## Adjusting the density of Ba2ZrTiO6 (P4/mmm) by biaxial strain in the (001) plane

At which biaxial strain in the (001) plane does Ba2ZrTiO6 (P4/mmm) have a density of 6.20 g/cm³, within 0.01 g/cm³? Calculations with PBE in GPAW 26.7.0 provide the answer. The calculations can only be run at the following settings: -2.25, -1.5, -0.75 and 0 %.

The search begins at 0 %, where the value is 6.02 g/cm³. Our current result is too low. We know from physics that stretching a crystal usually lowers its density. This points to −0.75 % as the next setting, and the calculation gives 6.08 g/cm³. A linear estimate based on the last two runs places the target at roughly −2.25 %. At −2.25 %, the closest setting we can use, the result is 6.21 g/cm³. The result therefore meets the target of 6.20 g/cm³ within the tolerance, and we end the search.